Goal: an isotopically pure lattice thermal conductivity at 300 K of 16.20 W/(m K) for NaF (rock salt), within 0.06 W/(m K), by choosing the strain along [110] under uniaxial stress. Method: PBEsol, run in GPAW. Runs are available only at -3, -2, -1 and 0 %.

First run: at 0 %, the result is 15.47 W/(m K). The search starts at the edge of the range of settings. That first value is already too low. So every remaining candidate lies on one side. Next comes -2 %. The result is 16.39 W/(m K).

One result at -2 % and one at 0 % enclose the target. The next setting, -1 %, lies in between. It yields 16.09 W/(m K). The target, 16.20 W/(m K), falls between the results for -2 % and -1 %. These two settings are neighbours. Neither run comes within the tolerance. -1 % is closest, with 16.09 W/(m K). Linear interpolation puts the target at about -1.4 %.

Below, each run appears once, in the order in which it was made.

```
strain (%),"lattice thermal conductivity at 300 K, single isotopes (W/(m K))"
0,15.47
-2,16.39
-1,16.09
```